The question is which of 10 crystals that contain nitrogen has an effective hole mass of 0.49 mₑ, within 0.03 mₑ. I calculated the effective hole mass for one candidate at a time, with AM05 in VASP 6.6.1. Before these calculations, the structures were relaxed with PBEsol. The band gap of every candidate is already known from earlier calculations. I have listed them below.

<table>
<tr><th>candidate</th><th>structure</th><th>band gap (eV)</th></tr>
<tr><td>Sc4InN5</td><td>I4/m</td><td>0.890</td></tr>
<tr><td>HgN2</td><td>C2/m</td><td>0.702</td></tr>
<tr><td>ScGaIn2N4</td><td>R-3m</td><td>1.173</td></tr>
<tr><td>YSc2InN4</td><td>P2/m</td><td>0.689</td></tr>
<tr><td>Si5GeN8</td><td>Cc</td><td>4.160</td></tr>
<tr><td>ZrHfSiN4</td><td>I2_12_12_1</td><td>1.360</td></tr>
<tr><td>YScGaInN4</td><td>R3m</td><td>0.930</td></tr>
<tr><td>Y2ScGaN4</td><td>R-3m</td><td>0.495</td></tr>
<tr><td>Si5GeN8</td><td>Pm</td><td>3.981</td></tr>
<tr><td>AlGa2BN4</td><td>Cm</td><td>2.851</td></tr>
</table>

Earlier results tell us something about crystals that contain nitrogen. When the band gap is larger, the effective hole mass is mostly larger too. I relied on that. YScGaInN4 came first. Its effective hole mass is 0.62 mₑ. That is too high. So the next candidate has a smaller band gap: YSc2InN4, at 0.689 eV. It gives 0.40 mₑ. The linear estimate from the last two results points to a band gap near 0.788 eV. The closest remaining candidate is HgN2, with 0.702 eV. Its result is 0.49 mₑ. That matches the target of 0.49 mₑ. The search ends with this crystal, after three runs.